The aim was a gap between filled and empty levels of 2.78 eV for In2O3 (R-3c), within 0.06 eV, by adjusting the share of In replaced by Au. All runs were HSE06 calculations in the unnamed plane-wave code. The set-up only allows runs at 0, 3.57, 6.25 and 25 %, so I can't check any intermediate values.

The first run, at 3.57 %, gave 1.65 eV. Since the result is below the target and one run says nothing about the direction, I ran a second calculation at 6.25 %, which came to 1.61 eV. That was the wrong direction. Going to the other side, at 0 %, gave 2.78 eV. That falls within the tolerance, so no further runs were needed.